Finding the share of V replaced by Hf at which VCo (CsCl type) has the desired maximum zone-centre vibration frequency

The aim is to find the share of V replaced by Hf at which the maximum zone-centre vibration frequency of VCo (CsCl type) comes to 249.0 cm⁻¹, within 4.0 cm⁻¹. Calculations with HSE06 in the unnamed plane-wave code are used for this. Runs may be made at 25, 50, 75 and 100 %. No other settings are possible.

The initial run at 100 % gives a value of 193.8 cm⁻¹. The first value, obtained at the extreme setting, falls short of the target. Only one side is left open, and the next run, with 75 %, gives 222.9 cm⁻¹. The last two runs, joined by a straight line, point to about 53 %. At 50 %, the nearest setting available, the result is 247.7 cm⁻¹. This agrees with the target of 249.0 cm⁻¹ within the tolerance. The search stops.

The following table gives every run described so far, in order of execution.

```
share replaced (%),max. vibration at Γ (cm⁻¹)
100,193.8
75,222.9
50,247.7
```